Selecting from crystals that contain magnesium on the basis of elastic constant C44

One at a time, 12 crystals that contain magnesium are calculated with MACE-MPA-0 in MACE until one shows an elastic constant C44 of 147.62 GPa, within 2.00 GPa.

Listed below is the volume per atom of each candidate, taken from earlier calculations.

| candidate | structure | volume per atom (Å³) |
|---|---|---|
| BaMg2As2 | P-3m1 | 27.4 |
| Mg3Cu4O7 | R3m | 11.9 |
| MgCu2SiSe4 | P-3m1 | 23.8 |
| MgGeN2 | P3m1 | 12.5 |
| La3MgO | Pm-3m | 26.5 |
| MgHfN2 | P3m1 | 12.6 |
| MgZn2O3 | P6_3mc | 12.3 |
| Sr4LiMg | I422 | 43.2 |
| LuMgNO | P4/mmm | 11.8 |
| Ba2Mg | I4/mcm | 50.4 |
| MgHgS2 | P3m1 | 25.1 |
| BaSrMg4Bi4 | P-3m1 | 33.6 |

Among crystals that contain magnesium, a larger volume per atom has mostly gone with a lower elastic constant C44 in earlier results, and this guides the search.

1. The first candidate is MgGeN2, and its elastic constant C44 comes out as 53.97 GPa.
2. With the result below the target, LuMgNO is chosen for its smaller volume per atom of 11.8 Å³. It gives 148.11 GPa.

Since this is within the tolerance of the target value, this crystal is the one that was looked for, found after two runs.